For AlCuTe2 (P3m1), the lattice parameter a is to be brought to 4.137 Å within 0.006 Å by choosing the pressure. Runs use LDA in SIESTA. Runs are possible only at 0, 2, 4 and 6 GPa.

The first run, at 0 GPa, gives 4.226 Å. 4 GPa is tried next because the value so far is too high and pressure usually shortens the lattice parameters. The result is 4.140 Å. This is close enough, and the search ends.